Matching a target band gap across crystals that contain zirconium

Which of 10 crystals that contain zirconium reaches a band gap of 1.99 eV, within 0.10 eV? We answer this with PBEsol in SIESTA 5.4.2, calculating one candidate at a time. Before these calculations, we relax all crystal structures with PBE. The table below lists the mean atomic mass of each candidate, which is already known.

```
candidate     structure  mean atomic mass (u)
NaLaZr2O6         Fm-3m                 44.03
KZr2BiSe6        P4/mmm                 90.44
LuZrAu3Pt            Cm                175.36
Zr2W3N5            R-3m                 80.40
Zr6NbGeO16           C2                 40.37
Zr3HfS8           I-42m                 59.05
ZrHfSi2Ge2N8         Pm                 41.66
ZrTiO4         P2_12_12                 33.85
Zr2GeO6           P-3m1                 39.01
ZrTaNbSe6          P3m1                 93.21
```

Among crystals that contain zirconium, a higher mean atomic mass mostly goes with a smaller band gap, according to earlier results. The search uses this to pick candidates. Zr6NbGeO16 comes first and gives a band gap of 0.00 eV. To raise the value, the next candidate is ZrTiO4, with a lower mean atomic mass of 33.85 u. It gives 2.64 eV. Too high, so we choose Zr2GeO6, whose mean atomic mass is higher at 39.01 u. Its result is 1.94 eV. That matches the target of 1.99 eV within the tolerance, and the search ends after three runs.